Which share of Hf replaced by Sn gives ZrHf3O8 (I-42m) a lattice parameter c of 10.608 Å, within 0.020 Å, is the question here, and calculations with PBE in VASP settle it. Only the settings 0, 33.3, 66.7 and 100 % enter the calculations, so the answer must come from among them.

Starting at 100 %, we find 10.928 Å.

With the first run at the edge of the range and its value too high, every remaining candidate lies on one side. The search turns to 33.3 % and obtains 10.608 Å. With this result inside the tolerance, the search concludes.